Wanted is the biaxial strain in the (11-20) plane at which the volume per atom of Zn2AsBr (P3m1) comes to 24.6 Å³, give or take 0.1 Å³. The answer comes from calculations with LDA in VASP. Results can be obtained at -3, -1.5, 0, +1.5 and +3 % only.

The first run, at 0 %, gives 23.7 Å³.

So far the value is too low. It is known that stretching a crystal usually gives it more volume. This points to +1.5 % as the next setting. The result is 24.1 Å³.

A linear estimate from the last two runs puts the target at about +3.4 %. The closest setting on offer is +3 %. It gives 24.6 Å³.

The target is met at +3 %, with 24.6 Å³. That took three runs.